The objective is to find, among 12 crystals of four elements, a crystal whose band gap is 2.037 eV within 0.100 eV. Each candidate is calculated separately with PBE in CP2K. Earlier calculations provide the formation energy for each candidate. These values are given in the following table.

| candidate | formation energy (eV/atom) |
|---|---|
| MgZn3Cd2O6 (C222) | -1.44 |
| Bi4TeSO4 (P4/nmm) | -0.87 |
| HfCd4SnO8 (P2/m) | -1.67 |
| Zr4SN4O (Cm) | -1.88 |
| LuNiAg2O4 (C2/m) | -1.34 |
| Sr2TaBiO6 (P4/mmm) | -2.32 |
| LaScNb2O8 (I-4) | -3.03 |
| Ba3ZrTi2O9 (Cmmm) | -3.14 |
| PtGe3Se2S2 (Imm2) | -0.15 |
| AlIn2As2P (Cm) | -0.34 |
| Al3Ga2As3N2 (Cm) | -0.45 |
| Sr2TaGaO6 (C2/m) | -2.80 |

Among crystals of four elements, a higher formation energy has in earlier results mostly gone with a smaller band gap. The choice of candidates is guided accordingly.

1. The search begins with Al3Ga2As3N2. Its band gap is calculated as 0.000 eV.
2. The result lies below the target, so Zr4SN4O is taken next because of its lower formation energy of -1.88 eV/atom. It gives 2.006 eV.

The search is therefore complete, with this crystal as the result after two runs.